## A target electron affinity among films that contain bromine

Among 10 films that contain bromine, we look for one with an electron affinity of 2.28 eV, to within 0.08 eV. Each candidate is calculated in turn with HSE06, using Quantum ESPRESSO 7.5. For the structures themselves we relied on a previous relaxation with PBEsol.

Before choosing, we list the band gap of each candidate, which earlier calculations have already provided.

```
candidate          crystal structure                               film  band gap (eV)
Sr4H7Br(001)                       –            14 Å, Br at the surface            4.3
LiBr(10-10)                 wurtzite                              7.2 Å            6.1
Li2BrF(11-20)                      –              8 Å, F at the surface            5.9
CsBr(001)                  rock salt                              7.2 Å            5.3
LiAg2BrCl2(11-20)               P3m1                              3.8 Å            3.9
Si4Br(0001)                        –  13 Å, H-capped, Br at the surface            1.2
Li2BrCl(11-20)                     –             8 Å, Cl at the surface            6.4
Li2IBr(11-20)                      –              8 Å, I at the surface            5.7
Ba2BrCl3(001)                      –             9 Å, Br at the surface            6.2
RbBr(110)                  rock salt                             14.5 Å            4.9
```

Earlier results for films that contain bromine show that those with a larger band gap mostly have a smaller electron affinity, and this guides the choice.

The first candidate is CsBr(001), and its electron affinity comes out as 1.08 eV.

We are below the target, so we move to a smaller band gap and take LiAg2BrCl2(11-20) (3.9 eV). The result is 3.27 eV.

A straight line through the last two results puts the target at a band gap of about 4.5 eV. Of the remaining candidates, Sr4H7Br(001) comes nearest (4.3 eV), and it gives 2.28 eV.

With this crystal the target of 2.28 eV is met, and the search ends after three runs.